My aim is a crystal among 13 crystals that contain zinc with a minimum direct gap of 2.619 eV, give or take 0.100 eV. I run HSE06 calculations in VASP for one candidate after another. The crystal structures used here had already been relaxed with PBE before I ran these calculations. Here is the mean atomic mass of every candidate, known in advance.

| candidate | mean atomic mass (u) |
|---|---|
| MgZn3Cd2O6 (P3m1) | 45.10 |
| ZnO (zinc blende) | 40.69 |
| ZnHgTeS (R3m) | 106.41 |
| ZnCdHgTe3 (P3m1) | 126.86 |
| MgZn3O4 (P-43m) | 35.56 |
| Mg2Zn3S5 (R3m) | 40.51 |
| ZnGaS2Cl (P2/m) | 46.93 |
| Mg2ZnCdO4 (P3m1) | 36.30 |
| Zn2TeSe (P-4m2) | 84.33 |
| TiZnO3 (R3c) | 32.25 |
| ZnWO4 (P2/c) | 52.20 |
| ZnSe (zinc blende) | 72.18 |
| ZnSe2 (Pa-3) | 74.44 |

Earlier results for crystals that contain zinc indicate that the minimum direct gap tends to be smaller when the mean atomic mass is higher, so I chose candidates with this in mind.

1. The first candidate is ZnCdHgTe3, with a minimum direct gap of 0.775 eV.
2. The value is too low. So the next pick is Zn2TeSe, whose mean atomic mass is lower, at 84.33 u. It gives 1.822 eV.
3. A straight line through the last two results puts the target at a mean atomic mass of about 51.96 u. Of the remaining candidates, ZnWO4 comes nearest (52.20 u), and it gives 4.300 eV.
4. Drawing a straight line through the two latest results suggests a mean atomic mass of roughly 74.00 u. The closest remaining crystal is ZnSe2, at 74.44 u, which yields 1.885 eV.
5. From a linear estimate over the last two runs, the mean atomic mass should be about 67.68 u. The closest remaining candidate is ZnSe at 72.18 u, which gives 2.277 eV.

At this stage I have no further candidate to try. According to my results and the rule behind the search, the mean atomic mass of the wanted crystal should be between 52.20 u and 72.18 u, and none of the untried crystals lies there. The closest I reached was 2.277 eV, for ZnSe.